The biaxial strain in the (001) plane at which Al2GaP3 (Cc) reaches a target mean nearest-neighbour distance

The question here is which biaxial strain in the (001) plane gives Al2GaP3 (Cc) a mean nearest-neighbour distance of 2.3700 Å, within 0.0006 Å. We calculate the mean nearest-neighbour distance with PET-MAD-S 1.6, using UPET 0.3.1. The calculations are possible at -1.5, 0, +1.5 and +3 % and at no other setting.

We begin with a run at -1.5 %, which gives 2.3428 Å.

So far the result is too low. We know that stretching a crystal usually moves its atoms apart. This points to +1.5 %, which yields 2.3698 Å. This lies within the tolerance of the target, so the search ends after two runs.